# Screening hafnium vacancies for a target defect formation energy

Out of 12 hafnium vacancies, one is sought whose defect formation energy equals 3.20 eV within 0.20 eV. The defect formation energy is computed candidate by candidate with PET-OMAD-S in UPET.

The starting point is the outward shift of the neighbours of each candidate, taken from earlier calculations. The table lists them.

```json
[
  {"candidate": "ZrHf3C4", "crystal structure": "Pmmm", "defect": "Hf vacancy (site 1 of 2), cell of 31 atoms", "mean outward shift of neighbours (Å)": 0.10},
  {"candidate": "HfSiS", "crystal structure": "P4/nmm", "defect": "Hf vacancy, cell of 23 atoms", "mean outward shift of neighbours (Å)": -0.01},
  {"candidate": "HfTe2", "crystal structure": "–", "defect": "Hf vacancy, sheet, cell of 35 atoms", "mean outward shift of neighbours (Å)": -0.07},
  {"candidate": "HfMoN2", "crystal structure": "P-6m2", "defect": "Hf vacancy, cell of 31 atoms", "mean outward shift of neighbours (Å)": -0.05},
  {"candidate": "HfAl3", "crystal structure": "I4/mmm", "defect": "Hf vacancy, cell of 31 atoms", "mean outward shift of neighbours (Å)": -0.06},
  {"candidate": "ZrHfTiN3", "crystal structure": "P3m1", "defect": "Hf vacancy, cell of 23 atoms", "mean outward shift of neighbours (Å)": 0.09},
  {"candidate": "ZrHfTa2Si4", "crystal structure": "Pmm2", "defect": "Hf vacancy, cell of 31 atoms", "mean outward shift of neighbours (Å)": -0.07},
  {"candidate": "HfTaC2", "crystal structure": "P4/mmm", "defect": "Hf vacancy, cell of 31 atoms", "mean outward shift of neighbours (Å)": 0.01},
  {"candidate": "HfTiSi4", "crystal structure": "F222", "defect": "Hf vacancy, cell of 35 atoms", "mean outward shift of neighbours (Å)": -0.11},
  {"candidate": "Hf2CN", "crystal structure": "P4/mmm", "defect": "Hf vacancy (next to 2 C and 4 N), cell of 31 atoms", "mean outward shift of neighbours (Å)": 0.09},
  {"candidate": "Hf3Si2", "crystal structure": "P4/mbm", "defect": "Hf vacancy (6-fold site), cell of 29 atoms", "mean outward shift of neighbours (Å)": -0.04},
  {"candidate": "ScHfSi", "crystal structure": "P6_3/mmc", "defect": "Hf vacancy, cell of 35 atoms", "mean outward shift of neighbours (Å)": -0.01}
]
```

In hafnium vacancies, the defect formation energy has mostly increased with the outward shift of the neighbours in earlier results. The search relies on this tendency when choosing candidates.

The calculation begins with the Hf vacancy in ScHfSi and yields 0.45 eV. Since the result is too low, a candidate with a larger outward shift of the neighbours is chosen. The Hf vacancy in ZrHfTiN3 has an outward shift of the neighbours of 0.09 Å and gives 3.32 eV. The target is met by the Hf vacancy in ZrHfTiN3, with 3.32 eV. Altogether two runs were needed.